# Which of the crystals that contain magnesium has the wanted maximum zone-centre phonon frequency without LO shift

Here the target is a maximum zone-centre phonon frequency without LO shift of 502.1 cm⁻¹, within 20.0 cm⁻¹. There are 12 crystals that contain magnesium to choose from. We work through them one at a time with CHGNet 0.3.0 in the chgnet package.

From earlier calculations we have the bulk modulus of all candidates. The table lists them.

| candidate | bulk modulus (GPa) |
|---|---|
| MgTi2NiO6 (R3) | 143.54 |
| MgZnMo2O8 (P2) | 107.48 |
| MgSnO3 (cubic perovskite) | 198.33 |
| Mg2TaMoO6 (R3) | 121.97 |
| MgCd2CuO4 (R3m) | 92.76 |
| MgCoF4 (Cmmm) | 68.13 |
| Mg2Cu (antifluorite) | 40.63 |
| MgCd2CoO4 (R3m) | 87.93 |
| Mg2Ni (antifluorite) | 49.06 |
| MgCo2O3 (P3m1) | 96.81 |
| MgCuO2 (P3m1) | 100.57 |
| MgCrO3 (cubic perovskite) | 147.19 |

Earlier work on crystals that contain magnesium helps here. In those crystals, the maximum zone-centre phonon frequency without LO shift mostly rises as the bulk modulus rises. So we pick candidates accordingly.

The first candidate is Mg2Cu. Its maximum zone-centre phonon frequency without LO shift comes out at 194.4 cm⁻¹.

A higher bulk modulus should bring the value up. So we try Mg2TaMoO6, at 121.97 GPa. The result is 682.9 cm⁻¹.

A straight line through the last two results puts the target at a bulk modulus of about 91.87 GPa. Of the candidates left, MgCd2CuO4 comes nearest, at 92.76 GPa, and it gave 499.6 cm⁻¹.

So this crystal is the one sought. We stop here.